ZrHfO4 (P-4m2): setting the band gap by changing the biaxial strain in the (001) plane

The target is a band gap of 4.24 eV for ZrHfO4 (P-4m2), with a tolerance of 0.02 eV. The biaxial strain in the (001) plane is varied, and each setting is calculated with WC in Quantum ESPRESSO 7.5. Only the values 0, +0.5, +1 and +1.5 % can be sampled in the calculations.

At +0.5 %, the first run gives 4.14 eV.

The value is too low. A second run, at 0 %, is needed to see which way to go. It gives 4.25 eV. The result is within the tolerance, so the search stops. In total we made two runs.